# Finding the shear strain between [0001] and [1-100] that gives GePb2Se3 (P-3m1) a wanted mean nearest-neighbour distance

Question: what shear strain between [0001] and [1-100] gives GePb2Se3 (P-3m1) a mean nearest-neighbour distance of 2.8840 Å, within 0.0010 Å? Runs at several settings with LDA in CP2K answer it. The available settings are 0, +1.2, +2.4 and +3.6 %. Runs at other values are not possible.

Starting at 0 %, the value comes out as 2.8921 Å. Next run: +1.2 %, which gives 2.8843 Å. It was chosen because the first run used a setting at one end of the range and gave too high a value, so all remaining candidates lie on one side. The result falls within the tolerance. No further runs are needed.